## Search over biaxial strain in the (001) plane for a specified volume per atom of Ga3AlN4 (Cm)

For Ga3AlN4 (Cm), the biaxial strain in the (001) plane is sought at which the volume per atom equals 11.74 Å³ to within 0.02 Å³. The volume per atom is calculated with PBE using CP2K. Only the settings -1, 0, +1 and +2 % were available for the calculations.

Starting at 0 %, the calculation yielded 11.58 Å³.

The present result is too low, and because stretching a crystal usually gives it more volume, the appropriate side of the range is clear. The next run, at +2 %, returned 11.88 Å³.

A straight line through the last two runs reaches the target at about +1.1 %. The nearest available setting, +1 %, gave 11.73 Å³.

The target is thus met within the tolerance, and the search concludes.